The aim was to find the strain along [001] under uniaxial stress for which the volume per atom of Ga2Te5 (I4/m) equals 31.053 Å³ to within 0.040 Å³. To this end, PBEsol calculations were run with CP2K 2026.2. The accessible settings are restricted to -1.2, 0, +1.2 and +2.4 %, and no runs are possible at any other value.

At +1.2 %, a value of 31.282 Å³ was obtained in the first run.

A value that is too high has been obtained up to this point. Since stretching a crystal usually gives it more volume, the setting 0 % is selected next, and the result is 31.047 Å³.

The value of 31.047 Å³ at 0 % satisfies the target. The search was ended after two runs.